Finding a target defect formation energy among tellurium vacancies in crystals that contain sulfur

Among 10 tellurium vacancies in crystals that contain sulfur, we look for one whose defect formation energy equals 2.121 eV, within 0.050 eV, calculating one candidate after another with r2SCAN+rVV10 in the unnamed code. The table below collects the outward shift of the neighbours of the candidates from earlier calculations.

\begin{tabular}{lrrr}
\hline
candidate & crystal structure & defect & mean outward shift of neighbours (Å) \\
\hline
ZrPtTeS3 & P3m1 & Te vacancy, cell of 23 atoms & 0.0 \\
SnPbTeS & R3m & Te vacancy, cell of 27 atoms & -0.2 \\
Ge4TeSe2S & Pm & Te vacancy, cell of 31 atoms & -0.5 \\
WMo3Te7S & Cm & Te vacancy (site 3 of 7), cell of 23 atoms & -0.1 \\
W2Mo2Te5Se2S & Cm & Te vacancy (site 5 of 5), cell of 23 atoms & -0.1 \\
WMoTe3S & P3m1 & Te vacancy (site 3 of 3), cell of 23 atoms & -0.1 \\
Mo4Te3Se3S2 & P3m1 & Te vacancy (site 1 of 3), cell of 35 atoms & -0.1 \\
Mo4Te5S3 & Cm & Te vacancy (site 3 of 5), cell of 23 atoms & -0.1 \\
In4TeSeS2 & P3m1 & Te vacancy, cell of 31 atoms & -0.3 \\
Ge2SnSb6Te9S3 & Cm & Te vacancy (site 6 of 6), cell of 41 atoms & -0.3 \\
\hline
\end{tabular}

Earlier results for tellurium vacancies in crystals that contain sulfur show that those with a larger outward shift of the neighbours mostly have a higher defect formation energy. This guides the choice of the next candidate.

For the first candidate, the Te vacancy in Ge4TeSe2S, the calculation yields a defect formation energy of 1.836 eV. To bring the result up toward the target, we choose a larger outward shift of the neighbours: the Te vacancy in In4TeSeS2 with -0.3 Å, giving 1.591 eV. The value for the Te vacancy in In4TeSeS2 departs from the target instead of approaching it, so the outward shift of the neighbours alone does not guide the search reliably. Further candidates follow. Since the value is too low, the next choice is the Te vacancy in SnPbTeS, with a larger outward shift of the neighbours of -0.2 Å. The calculation returns 2.142 eV. The search therefore ends with this crystal as the one sought.